# The biaxial strain in the (001) plane at which NaMgF3 (Pnma) reaches a target band gap

For NaMgF3 (Pnma), we search for the biaxial strain in the (001) plane at which the band gap equals 6.76 eV within 0.01 eV. All runs use PBEsol in CP2K. The structures come from a prior relaxation with r2SCAN. Only 0, +0.75, +1.5 and +2.25 % are available as settings for the runs.

We start at 0 % and obtain 6.88 eV. The run at the extreme setting returns a value above the target. This leaves settings on one side only, and the next candidate there is +1.5 %. It yields 6.76 eV. The result meets the target 6.76 eV within the tolerance, and we stop here after two runs.